Among 15 crystals that contain tantalum, I looked for one with a formation energy of -1.212 eV/atom to within 0.100 eV/atom, running PBE in CP2K 2026.2 on one candidate after the other. The following list gives the mean atomic mass of each candidate, known in advance.

```
candidate      structure  mean atomic mass (u)
Ti2TaNbSi8          Pmm2                  49.5
Sc2TaNbO8           Immm                  41.0
Ta2VN3            Pmn2_1                  75.8
KScTaBiO6           P4mm                  57.0
TaVMoSi6              P2                  55.2
TaNbS5            Pmn2_1                  62.0
Ta3Nb3Sb2            R-3                 133.1
LiTaNbHO6             R3                  37.8
TaNbRu2           P4/mmm                 119.0
Ta3Co5Rh2Ru2        Pmm2                 103.8
TaPbSbO6           F-43m                  67.3
SrTaNb2C6             Cm                  52.6
Na2TaNbO6          Fm-3m                  41.6
HfTa2NbCo6Ge2       P3m1                  94.3
TaC              WC type                  96.5
```

Earlier results for crystals that contain tantalum show that those with a higher mean atomic mass mostly have a higher formation energy. That guides the choice of the next candidate.

1. First up is LiTaNbHO6. Its formation energy comes out at -2.253 eV/atom.
2. The last result lies below the target. Going to a higher mean atomic mass, the choice is TaPbSbO6 with 67.3 u, giving -1.818 eV/atom.
3. Drawing a straight line through the last two results gives a mean atomic mass of roughly 108.4 u. The closest remaining match is Ta3Co5Rh2Ru2 at 103.8 u, with a result of -0.288 eV/atom.
4. A straight line through the last two results puts the target at a mean atomic mass of about 81.8 u. Of the remaining candidates, Ta2VN3 comes closest with 75.8 u, and it gives -1.200 eV/atom.

This is close enough to -1.212 eV/atom, and the search ends here after four runs.